Calculations with PBE in SIESTA are made, one candidate after another, to find which of 11 films with (100) faces reaches an ionisation energy of 4.871 eV within 0.100 eV. All structures used here were first relaxed with PBEsol.

The table below gives, for each candidate, the band gap obtained in earlier calculations.

| candidate | crystal structure | film | band gap (eV) |
|---|---|---|---|
| MgZnHgTe3(100) | Imm2 | 8.9 Å | 1.637 |
| Cs5Br4Cl(100) | I4/m | 5.6 Å | 4.795 |
| Sc5InN6(100) | C2/m | 14.3 Å | 0.145 |
| HfO2(100) | Pca2_1 | 10.4 Å | 4.151 |
| YSc2InN4(100) | I-4m2 | 9.3 Å | 1.029 |
| TiWO5(100) | Pmn2_1 | 3.8 Å | 2.576 |
| MgZn4O5(100) | I-4 | 7.2 Å | 1.377 |
| SiGeSn(100) | C2/m | 6.2 Å, H-capped | 0.967 |
| ZnCd2S3(100) | C2 | 6.0 Å | 2.265 |
| SnPb4Se5(100) | I4/mmm | 4.3 Å | 1.388 |
| Cd5TeSe2S2(100) | I-4m2 | 6.5 Å | 1.369 |

The selection is guided by a trend found earlier for films with (100) faces: those with a larger band gap tend to have a higher ionisation energy.

For YSc2InN4(100), the first candidate, the calculation yields 3.446 eV. The value lies below the target. The search therefore turns to TiWO5(100), whose band gap of 2.576 eV is larger, and obtains 6.563 eV. The last two results, joined by a straight line, suggest a band gap of about 1.736 eV. Among the candidates not yet calculated, MgZnHgTe3(100) (1.637 eV) is closest. It gives 5.186 eV. Drawing a straight line through the last two points, one expects the target at a band gap of roughly 1.422 eV. SnPb4Se5(100), with 1.388 eV, lies nearest to this and yields 4.516 eV. The search is concluded with a negative result. According to the results so far and the rule applied, the band gap of the sought crystal ought to lie in the interval from 1.388 eV to 1.637 eV. Every untried candidate lies outside it. The closest value recorded is 5.186 eV, for MgZnHgTe3(100).